We ask at which share of Cd replaced by Mg the formation energy of Cd6Te5Se (P31m) reaches −0.860 eV/atom, within 0.020 eV/atom, and answer with PBE calculations in GPAW. The answer has to come from a fixed set of settings, because runs are possible only at 0, 16.7, 50, 83.3 and 100 %.

We start with 50 % and obtain −0.700 eV/atom.

The value lies above the target. A single run gives no direction, so we add a second run at 83.3 %, which gives −0.857 eV/atom.

We are now within the tolerance, so no further run is needed. The search takes two runs in total.